The question for LaLuTa2O8 (C2) is at which biaxial strain in the (001) plane its density reaches 8.62 g/cm³, within 0.01 g/cm³. I am answering it with PBE calculations in CP2K 2026.2. For this question I am limited to the settings -1, 0, +1 and +2 %, and I cannot place runs between them.

I started at 0 %, which gives 8.51 g/cm³. The value so far was too low. Since stretching a crystal usually lowers its density, I moved to -1 %, on the side this points to, and obtained 8.62 g/cm³. This is within the tolerance, so I stopped the search after two runs.